This entry searches 16 crystals of space group R-3m for one with an elastic constant C12 of 79.7 GPa, within 6.0 GPa. Each candidate is calculated in turn with SevenNet-l3i5 in SevenNet.

The volume per atom of each candidate comes from earlier calculations and is collected in the following table.

| candidate | volume per atom (Å³) |
|---|---|
| Ta4CrC5 | 10.80 |
| CaCN2 | 14.85 |
| VMnN2 | 8.75 |
| Hf2Sn3O10 | 11.26 |
| Zn2AuPtGe2 | 18.77 |
| Cs4NbTlBr12 | 41.16 |
| ScAlSiO | 16.05 |
| YInN2 | 13.81 |
| Nb8C5 | 13.63 |
| LiScF4 | 11.45 |
| NbCu | 15.85 |
| Al4CoIr2 | 14.68 |
| ZrNbO4 | 11.06 |
| ZnPbS2 | 21.40 |
| Mg8ZnCdO10 | 10.07 |
| AlGa4N5 | 9.49 |

Earlier results for crystals of space group R-3m show that those with a larger volume per atom mostly have a lower elastic constant C12, which helps guide the choice. First up is Cs4NbTlBr12, with a result of 4.8 GPa. To bring the value up, a crystal with a smaller volume per atom is needed. ZnPbS2, with a volume per atom of 21.40 Å³, gives 80.1 GPa. This crystal is within the tolerance, and the search is complete.